Searching among crystals of space group Imm2 that contain sulfur for a chosen minimum direct gap

The task is to pick out, from 9 crystals of space group Imm2 that contain sulfur, one that has a minimum direct gap of 1.47 eV within 0.05 eV. We calculate the minimum direct gap for a single candidate at a time with PBE, run in GPAW 26.7.0. The geometry of each crystal was taken from a previous relaxation, which used PBEsol as its method. The following table lists the candidates together with their mean atomic mass, which is already known.

| candidate | mean atomic mass (u) |
|---|---|
| ZnCd2S3 | 64.40 |
| Cd3TeSeS | 95.98 |
| Cd2HgSeS2 | 94.75 |
| Mg2HgSeS2 | 65.38 |
| Be2HgSeS2 | 60.28 |
| MgZn2S3 | 41.87 |
| CsTlP2S6 | 59.16 |
| Cd5SeS4 | 76.93 |
| Zn2HgSeS2 | 79.07 |

Earlier work on crystals of space group Imm2 that contain sulfur shows a trend that helps here, since a higher mean atomic mass tends to come with a smaller minimum direct gap. Following this trend, we can pick the next candidate more sensibly.

1. We begin with Cd2HgSeS2, whose minimum direct gap comes out as 0.35 eV.
2. Since the result is too low, the next candidate should have a lower mean atomic mass. Mg2HgSeS2, at 65.38 u, gives 1.47 eV.

This crystal therefore meets the target of 1.47 eV within the tolerance, and the search stops after two runs.